# Finding the biaxial strain in the (001) plane that gives GaAs (zinc blende) the wanted density

The goal is a density of 5.13 g/cm³ for GaAs (zinc blende), within 0.01 g/cm³. We vary the biaxial strain in the (001) plane and calculate each setting with PBEsol in Quantum ESPRESSO. We can run the calculations only at 0, +1.5, +3 and +4.5 %.

We begin with +4.5 %, which gives 5.06 g/cm³.

The current value is too low. Physics tells us that stretching a crystal usually lowers its density. On that basis we pick +3 % next and get 5.13 g/cm³.

This meets the target of 5.13 g/cm³ within the tolerance, which ends the search after two runs.